Setting the lattice parameter a of YOs2ReSi2 (Cmmm) by varying the pressure

We search for the pressure at which the lattice parameter a of YOs2ReSi2 (Cmmm) equals 5.4283 Å within 0.0030 Å, using PET-OMAD-S in UPET. Runs can only be done at 0, 1.5, 3, 4.5 and 6 GPa. Nothing in between is available.

The search begins at 0 GPa, with a result of 5.4701 Å.

The value so far is too high. Since pressure usually shortens the lattice parameters, the next run moves to 3 GPa, which gives 5.4428 Å.

Joining the last two results by a straight line gives about 4.6 GPa for the target. At 4.5 GPa, the nearest setting, the result is 5.4297 Å.

This lies within the tolerance, and the search ends.